Calculations with r2SCAN in the unnamed code are used to identify which of 11 crystals that contain titanium has a volume per atom of 15.40 Å³, to within 0.30 Å³. They are done one candidate at a time.

For all candidates, the mean atomic mass is known in advance:

| candidate | mean atomic mass (u) |
|---|---|
| BaTiO3 (P4mm) | 47 |
| Ti3C2 (R-3m) | 34 |
| TiCo3 (Cu3Au type) | 56 |
| Ti2Hg (P6/mmm) | 99 |
| TiH2 (I4/mmm) | 17 |
| NaTiO2 (R-3m) | 26 |
| TiSi (Pnma) | 38 |
| Ti3Al (P6_3/mmc) | 43 |
| TiCo (CsCl type) | 53 |
| Ti3O (P6_3/mcm) | 40 |
| TiSi3O8 (Cmmm) | 22 |

For crystals that contain titanium, earlier results indicate that a higher mean atomic mass mostly goes with a larger volume per atom, and the choice of candidates is guided by this.

The calculation for NaTiO2, the first candidate, yields 10.44 Å³. This is too low, so a crystal with a higher mean atomic mass is chosen next: TiCo3, with a mean atomic mass of 56 u. It gives 11.53 Å³. The result falls short of the target. The next candidate therefore has a higher mean atomic mass: Ti2Hg (99 u), which gives 17.68 Å³. The search is therefore concluded without a crystal that meets the target of 15.40 Å³. On the evidence collected and by the search rule, the mean atomic mass of the wanted crystal should lie between 56 u and 99 u. No candidate that has not yet been computed lies in this range. Of the crystals examined, Ti2Hg came closest, with 17.68 Å³.